At which pressure does the band gap of H2C7S6 (P-1) come to 0.91 eV, within 0.03 eV? The search answers this with optB88-vdW calculations in VASP. Before these calculations, all structures were relaxed with HSE06+D3. Calculations are available only at 0, 2, 4 and 6 GPa.

The starting point is 0 GPa. There the value is 1.19 eV. A value that is too high came from the first run. That run used a setting at the end of the range. The remaining candidates all lie on one side. 4 GPa comes next. The result is 0.74 eV. A straight line through the last two runs reaches the target at about 2.5 GPa. The nearest available setting is 2 GPa. It gives 0.89 eV. The result matches the target of 0.91 eV within the tolerance. No further run is needed.

The following table repeats the runs from the text. Their order matches the order in which they were made.

```
pressure (GPa),band gap (eV)
0,1.19
4,0.74
2,0.89
```